Which of 10 crystals that contain iron has a mean nearest-neighbour distance of 2.6752 Å, within 0.0300 Å? To answer this, the mean nearest-neighbour distance of one candidate after another is calculated with PBE in VASP 6.6.1. For all candidates, the mean atomic mass is known in advance, as shown below.

```
candidate	mean atomic mass (u)
Sc2MnFeO6 (R3)	30
FeW3 (R-3m)	152
La2ScFeO6 (R-3)	47
Fe2BSb (P2_1)	61
Fe4Co3 (R-3m)	57
Zr2GaFe3 (P6_3/mmc)	70
FeF2 (P4_2/mnm)	31
Eu3FeO (Pm-3m)	106
MnFe4Co2Ni3 (P4mm)	57
FeNi3 (Cu3Au type)	58
```

The search is guided by a trend seen in earlier results for crystals that contain iron, where a higher mean atomic mass mostly comes with a larger mean nearest-neighbour distance.

The first candidate is Zr2GaFe3, and its mean nearest-neighbour distance comes out as 2.6049 Å.

The result lies below the target, so the next choice is Eu3FeO, with a higher mean atomic mass of 106 u. This gives 2.6744 Å.

This crystal meets the requirement, and the search is complete after two runs.